### Which biaxial strain in the (001) plane gives the target minimum direct gap for Ge2N2O (Cmc2_1)

I searched for the biaxial strain in the (001) plane that gave Ge2N2O (Cmc2_1) a minimum direct gap of 4.65 eV within 0.02 eV, calculating each setting with HSE06@PBE in GPAW. All structures had been relaxed with PBEsol first, and the calculations here were done on those. Only the settings -1.6, -0.8, 0, +0.8 and +1.6 % were available for runs, so I could not check anything in between.

I started at 0 %, which gave 4.42 eV.
The value was below the target, but a single run gave no direction, so I tried -0.8 % as well. That gave 4.54 eV.
A straight line through the last two runs reached the target at about -1.53 %. The nearest available setting was -1.6 %, which gave 4.64 eV.
The result was within the tolerance, which ended the search after three runs.

The runs described above, in the order they were made, were as follows:

```json
[
  {"strain (%)": 0, "minimum direct gap (eV)": 4.42},
  {"strain (%)": -0.8, "minimum direct gap (eV)": 4.54},
  {"strain (%)": -1.6, "minimum direct gap (eV)": 4.64}
]
```